**On the pressure required for a given density of ZrO2 (P4_2/nmc)**

To find the pressure at which ZrO2 (P4_2/nmc) has a density of 6.12 g/cm³ (within 0.01 g/cm³), I ran a series of PBE calculations in CP2K 2026.2. No settings other than 0, 2.5, 5 and 7.5 GPa can be used for the runs.

At 2.5 GPa, the calculation gives 5.96 g/cm³.

Because pressure raises the density, and the current value is too low, the appropriate next step is 7.5 GPa. The run there gives 6.12 g/cm³. This agrees with 6.12 g/cm³ within the tolerance, so no further runs are needed.